At which thickness of a film with (10-10) faces does the mean nearest-neighbour distance of Li3YBi2 (P-3m1) reach 2.8789 Å, within 0.0020 Å? Calculations with PET-OMAD-S in UPET answer this. The possible settings are 4, 8.1, 12.1 and 16.1 Å. Values between them were not calculated.

The first run, at 16.1 Å, gives 2.8303 Å. A result that is too low at an extreme setting leaves settings on one side only. The search therefore continued with 8.1 Å. This run gave 2.8575 Å.

The step went in the right direction but fell short. At 4 Å, further along, the value is 2.8799 Å. This is within the tolerance, and the search ended.